## Searching crystals that contain arsenic for a target band gap

For 10 crystals that contain arsenic, the question is which one has a band gap of 0.27 eV, give or take 0.05 eV. The band gap of each candidate is calculated in turn with WC in FLEUR. These calculations start from structures that had already been relaxed with r2SCAN. Already available for all candidates is the mean atomic mass, given in this table.

\begin{tabular}{lr}
\hline
candidate & mean atomic mass (u) \\
\hline
Al3As2P (I-4m2) & 43.6 \\
Zn2Ge2AsP3 (C2) & 55.5 \\
Ca3Ag3AsP2 (P-62m) & 64.5 \\
As2SeO2 (I4/mmm) & 52.2 \\
AlAs (wurtzite) & 51.0 \\
SrZn2As2 (P-3m1) & 73.6 \\
In4Sb3As (Amm2) & 112.4 \\
In3SbAsP (Pm) & 95.4 \\
In3As2P (I-4m2) & 87.5 \\
Ga3As2P (I-4m2) & 65.0 \\
\hline
\end{tabular}

Guided by earlier results for crystals that contain arsenic, the search assumes that a higher mean atomic mass mostly means a smaller band gap. A first calculation for Al3As2P yields a band gap of 1.34 eV. That is too high, so a crystal with a higher mean atomic mass comes next: SrZn2As2, with 73.6 u. It gives 0.24 eV. That makes it the crystal sought, and the search stops after two runs.